This report tracks a search among 10 sheets that contain titanium for an ionisation energy of 6.35 eV within 0.06 eV, using LDA in GPAW 26.7.0, one candidate per run. Structures come from an earlier relaxation with PBE+D3(BJ). For each candidate, the band gap from earlier calculations is listed below.

| candidate | form | band gap (eV) |
|---|---|---|
| TiSnF8 | 2 layers | 3.71 |
| TiS3 | single layer | 0.19 |
| TiSnSe4 | 2 layers | 0.00 |
| TiSn2S6 | 2 layers | 0.34 |
| ZrTiN2Cl2 | single layer | 1.13 |
| Hf2TiSnS8 | single layer | 0.36 |
| TiPtSnSe6 | single layer | 0.40 |
| Hf2TiS6 | single layer | 0.43 |
| Ti2CO2 | 2 layers | 0.91 |
| TiNiCl6 | single layer | 1.04 |

Among sheets that contain titanium, a larger band gap has mostly gone with a higher ionisation energy in earlier results, and the choice follows this.

1. The first candidate is ZrTiN2Cl2, with an ionisation energy of 7.08 eV.
2. This is too high, so next is a crystal with a smaller band gap: Hf2TiS6, with 0.43 eV. It gives 6.28 eV.
3. This is too low, so next is a crystal with a larger band gap: Ti2CO2, with 0.91 eV. It gives 7.02 eV.

With all three runs done, the search has not reached its target of 6.35 eV. The band gap sought should fall between 0.43 eV and 0.91 eV, as the results and the search rule indicate, but the untried candidates all lie outside that range. The closest value, 6.28 eV, belongs to Hf2TiS6.